We sought the thickness of a film with (001) faces at which the mean nearest-neighbour distance of CdO (rock salt) reaches 2.3451 Å, within 0.0004 Å, using PBEsol calculations in Quantum ESPRESSO. The accessible settings are restricted to 4.7, 7.1, 9.4 and 11.8 Å.

The initial run at 4.7 Å resulted in 2.3366 Å. Starting at the limit of the range, the first run gave too low a value. The remaining settings all lie on one side of it. Of these, 7.1 Å comes next. Its run gives 2.3422 Å.

A further step in the same direction, to 11.8 Å, gave 2.3450 Å. This meets the tolerance. In total, the search required three runs.